Which of 10 crystals that contain lithium has a band gap of 2.78 eV, within 0.10 eV? The band gap is calculated for one candidate at a time with PBE in CP2K. As a starting point, the table below gives the volume per atom of each candidate, taken from earlier calculations.

| candidate | volume per atom (Å³) |
|---|---|
| LiTa2AgO6 (R3) | 11.77 |
| LiInPCl (P-6m2) | 27.31 |
| Li4FeF7 (F-43m) | 12.58 |
| Li2ZnSnS4 (I-42m) | 21.81 |
| Li2GaInI6 (Fm-3m) | 42.78 |
| Li2MnSn (Heusler) | 17.32 |
| Li3NbTe4 (P-43m) | 36.01 |
| Li4YTaO6 (C2) | 10.48 |
| LiZrCuS3 (Cmcm) | 18.43 |
| LiAlAg2 (Heusler) | 15.98 |

The choice of the next candidate follows a tendency seen in earlier results for crystals that contain lithium, where a larger volume per atom mostly goes with a smaller band gap.

We start with Li4FeF7, which gives 1.98 eV. The value falls short of the target, so we turn to a smaller volume per atom and calculate Li4YTaO6 (10.48 Å³), which yields 4.08 eV. The last two results define a straight line that reaches the target at a volume per atom of about 11.78 Å³. The nearest candidate still available is LiTa2AgO6, with 11.77 Å³, and its result is 2.39 eV. The search ends here without a match for the target of 2.78 eV. The results obtained so far, read alongside the guiding rule, indicate that the wanted crystal should have a volume per atom between 10.48 Å³ and 11.77 Å³. No candidate that remains untried has a volume per atom in this interval. Of the crystals computed, LiTa2AgO6 came closest, with a value of 2.39 eV.